To find which of 12 films that contain tungsten reaches a density of states near the Fermi level of 0.23 states/eV per atom within 0.04 states/eV per atom, the density of states near the Fermi level is calculated for one candidate after another with r2SCAN in the unnamed code. From earlier calculations, the mean nearest-neighbour distance values are as follows.

```
candidate        crystal structure                    film  mean nearest-neighbour distance (Å)
W5Mo2(100)                    Fmmm                   7.9 Å                                 2.56
NbWSi2C4(11-20)               P3m1                   7.8 Å                                 1.90
WMoN2(11-20)                  P3m1                   7.3 Å                                 1.98
Nb2W(001)                   I4/mmm                   9.7 Å                                 2.74
TaWSi4(010)                   Cmmm                  12.0 Å                                 2.55
V4W3(001)                   I4/mmm                  10.6 Å                                 2.56
TiCu2W(001)                      –  12 Å, W at the surface                                 2.59
ScWO4(010)                    Cmmm                   6.9 Å                                 1.97
WP2(100)                      C2/m                  11.1 Å                                 2.41
TiWO4(100)                    Pmma                   7.9 Å                                 1.86
Ta8W(100)                   I4/mmm                   4.9 Å                                 2.71
NbW2CN2(100)                    C2                   9.1 Å                                 2.11
```

For films that contain tungsten, previous results link a larger mean nearest-neighbour distance to a higher density of states near the Fermi level in most cases, which informs the next choice.

Starting with NbW2CN2(100) gives a density of states near the Fermi level of 0.36 states/eV per atom. This is too high, so the next candidate has a smaller mean nearest-neighbour distance: WMoN2(11-20), with 1.98 Å. It gives 0.43 states/eV per atom. The result for WMoN2(11-20) moved away from the target, against the rule of thumb. Mean nearest-neighbour distance alone does not decide the outcome. The search continues. To bring the value down, TiWO4(100) is taken next, with a smaller mean nearest-neighbour distance of 1.86 Å. It gives 0.16 states/eV per atom. Linear estimate: mean nearest-neighbour distance about 1.89 Å. Nearest remaining candidate: NbWSi2C4(11-20), at 1.90 Å. Result: 0.23 states/eV per atom. This is the crystal sought, and the search ends.